Looking for the right maximum zone-centre phonon frequency without LO shift among crystals of space group R-3m

Among 9 crystals of space group R-3m, we calculate the maximum zone-centre phonon frequency without LO shift of one candidate at a time with SevenNet-l3i5 in SevenNet 0.13.0, looking for one within 20.00 cm⁻¹ of 238.17 cm⁻¹.

Previous calculations provide a starting point: the volume per atom of each candidate, shown here.

| candidate | volume per atom (Å³) |
|---|---|
| ZnPbTe2 | 29.4 |
| Ni3Au | 13.2 |
| Hf2Ta2NbC5 | 11.8 |
| Zr4HfN5 | 12.2 |
| VMnN2 | 8.8 |
| Hf3TiC4 | 12.0 |
| Li2Pd3SeO8 | 12.1 |
| KBiO2 | 18.0 |
| Mg2Cu3Au | 15.6 |

Among crystals of space group R-3m, a larger volume per atom has mostly gone together with a lower maximum zone-centre phonon frequency without LO shift in earlier results. That helps decide which candidate to try. First up is Hf2Ta2NbC5, and its maximum zone-centre phonon frequency without LO shift is 668.12 cm⁻¹. The value lies above the target. A crystal with a larger volume per atom should help, so KBiO2 (18.0 Å³) is next, giving 397.26 cm⁻¹. That is too high, so the next pick has a larger volume per atom: ZnPbTe2, at 29.4 Å³. It gives 110.91 cm⁻¹. The trail ends here without a match. The pattern in the data points to a volume per atom somewhere between 18.0 Å³ and 29.4 Å³, but no candidate that is still untested lies in that range. Of the crystals we did try, ZnPbTe2 came nearest, with 110.91 cm⁻¹.